What biaxial strain in the (100) plane brings the density of Sr3CdFe2O6 (C2/m) to 5.50 g/cm³, within 0.01 g/cm³? This was settled by calculations with PW91, using SIESTA 5.4.2. Runs can only be carried out at the following settings: -1.6, -0.8, 0, +0.8 and +1.6 %.

A value of 5.45 g/cm³ was obtained from the first run, at +1.6 %. So far the value is too low. The next setting, 0 %, was picked on the side indicated by the fact that stretching a crystal usually lowers its density, and it gave 5.56 g/cm³. A linear estimate from the last two runs puts the target at about +0.87 %, so the nearest setting available, +0.8 %, was used next. It gave 5.50 g/cm³. The target of 5.50 g/cm³ is met within the tolerance, so no further runs were needed.

Below, each of the runs is listed in the order in which it was done.

| strain (%) | density (g/cm³) |
|---|---|
| 1.6 | 5.45 |
| 0 | 5.56 |
| 0.8 | 5.50 |